My question here is which of 13 crystals that contain silver reaches a density of 7.50 g/cm³, with a tolerance of 0.30 g/cm³. I answered it by calculating candidates one after another with PBE in GPAW 26.7.0. To guide the search, I use the mean atomic mass, which is known for all candidates and given below.

\begin{tabular}{lr}
\hline
candidate & mean atomic mass (u) \\
\hline
CuAgIrRu (P3m1) & 116 \\
CaYAgGe (C2/m) & 77 \\
Ag3Pd (Cu3Au type) & 108 \\
Na3AgO (Pm-3m) & 39 \\
NaScAg2As2 (P-62m) & 72 \\
Ag3Au3Sn2 (R3m) & 144 \\
Ag2BrF (R-3m) & 79 \\
Ca2Ag2SbAs (Pmm2) & 82 \\
BaAgBi (P6\_3/mmc) & 151 \\
ScAg (CsCl type) & 76 \\
Ag2Ru (antifluorite) & 106 \\
AlCu2Ag (P2/m) & 65 \\
Cs2GaAgCl6 (P-3m1) & 66 \\
\hline
\end{tabular}

My choice is guided by earlier results for crystals that contain silver, in which those with a higher mean atomic mass mostly also show a higher density. I began with CuAgIrRu, for which the density comes out as 13.21 g/cm³. The result is above the target. Moving to a lower mean atomic mass, I took AlCu2Ag, at 65 u, which gives 7.59 g/cm³. This is the crystal I was looking for, so the search ends here, after two runs.